The task is to find the biaxial strain in the (0001) plane that brings the density of BeO (wurtzite) to 2.739 g/cm³, within 0.008 g/cm³. Each run is a Tersoff calculation in LAMMPS. Runs are available only at 0, +1.2, +2.4 and +3.6 %.

We begin at 0 %. The result is 2.800 g/cm³.

So far the value is too high. We know that stretching a crystal usually lowers its density. The search therefore moves to +1.2 %. The result is 2.742 g/cm³. This falls within the tolerance. No further runs are needed.